At which strain along a shortest lattice vector under uniaxial stress does the mean nearest-neighbour distance of B2PN (single layer) come to 1.565 Å, within 0.001 Å? Calculations with PBEsol in Quantum ESPRESSO answer this. Only the settings -1.6, -0.8, 0, +0.8 and +1.6 % are available for this search.

The initial setting is -0.8 %, and the result is 1.555 Å. The value so far is too low. Since stretching a crystal usually moves its atoms apart, the search moves to +0.8 %, which gives 1.562 Å.

A straight line through the last two runs reaches the target at about +1.49 %. The nearest available setting is +1.6 %, and it gives 1.565 Å. With this result inside the tolerance, the search concludes after three runs.